Which of these 12 single layers has an electron affinity of 4.356 eV, within 0.070 eV? We calculate the electron affinity one candidate at a time with SCAN in VASP. All geometries come from an earlier relaxation with r2SCAN. We already have the band gap for all candidates from earlier work, as follows.

| candidate | band gap (eV) |
|---|---|
| CdBr2 | 3.9 |
| Pt3Se4S2 | 1.7 |
| Zr3TiS8 | 1.1 |
| Pt3Te4S2 | 0.5 |
| HfSeS | 1.0 |
| Zr2HfTiS8 | 1.1 |
| AlGaTe2 | 1.6 |
| HfSn3Se2S6 | 0.8 |
| PbBr2 | 3.1 |
| CdPb2Br6 | 3.4 |
| Al3Se2S | 2.3 |
| Hf3TiS8 | 1.1 |

For single layers, past results suggest that a smaller electron affinity usually comes with a larger band gap. We pick candidates with that in mind.

The first candidate is Hf3TiS8, and it gives 5.484 eV. The result is above the target, so the next pick has a larger band gap. That is Al3Se2S, with 2.3 eV, and it gives 3.838 eV. A straight line through the last two results puts the target at a band gap of about 1.9 eV. Of the candidates left, Pt3Se4S2 comes closest, with 1.7 eV, and it gives 4.323 eV. With that, we have found the crystal we wanted, and no further candidates need checking.